**Thickness of a film with (010) faces as a means of setting the electron affinity of Zn2SeS (Cm)**

This study seeks the thickness of a film with (010) faces that brings the electron affinity of Zn2SeS (Cm) to 3.519 eV, within 0.020 eV, by means of PBEsol calculations with Quantum ESPRESSO. Calculations could be carried out only at 3.9, 5.8, 7.8 and 9.7 Å.

At 7.8 Å, the first result is 3.594 eV. Because the value is too high and one run alone does not reveal which way to proceed, a second calculation at 9.7 Å is carried out. It returns 3.662 eV.

The direction proved wrong. A run at 5.8 Å, on the opposite side, gives 3.525 eV. With this result inside the tolerance, the search is complete after three runs in total.